Which crystal, of 9 crystals that contain vanadium, reaches an entropy at 298 K of 18.9 J/(K·mol of atoms), within 0.7 J/(K·mol of atoms)? Candidates are calculated singly with PBEsol in Quantum ESPRESSO.

Known values of the volume per atom, from earlier calculations:

```
candidate     structure  volume per atom (Å³)
VPd              P4/mmm                13.627
VC            rock salt                 8.715
Sr2VAlO6          Fm-3m                10.846
VRuSi      half-Heusler                15.074
VPt              P4/mmm                13.742
Rb3VO8            I-42m                15.646
Hf2VB6             R-3m                 9.141
Ta2VB6             R-3m                 8.651
TiV2B6             R-3m                 7.888
```

The choice is guided by earlier results for crystals that contain vanadium: where the volume per atom is larger, the entropy at 298 K is mostly higher as well.

The search starts with Ta2VB6, which gives 14.3 J/(K·mol of atoms). The last result is too low. A larger volume per atom points to Sr2VAlO6 (10.846 Å³), which gives 19.0 J/(K·mol of atoms). This is the crystal that was looked for, so the search ends.